Target: a band gap of 0.918 eV for ScInN2 (R-3m), with a tolerance of 0.005 eV. We vary the biaxial strain in the (0001) plane and calculate each case with PBEsol in Quantum ESPRESSO. Structure relaxation was done first, with PBE, and the values here build on those structures. The settings we can actually compute are -0.5, 0, +0.5 and +1 %, and no others.

The first calculation is at +1 %, and it gives 1.028 eV. The first run used an end of the available range and gave a value above the target. Only settings on one side remain, so 0 % is run next. It gives 0.958 eV.

The linear estimate from the last two runs is about −0.57 %. The nearest setting we can use is −0.5 %: 0.920 eV. That is within the tolerance, so the search stops here.